Which share of Pb replaced by Ge brings the volume per atom of Mg2Pb (antifluorite) to 25.03 Å³, within 0.30 Å³? PBEsol calculations in VASP give the answer. The only available settings are 0, 25, 50, 75 and 100 %.

First run at 0 %: 26.53 Å³. Because the first run already sits at the end of the available range and its result is too high, the search continues on the one remaining side with 25 %, which yields 25.18 Å³. The result is within tolerance, which ends the search after two runs.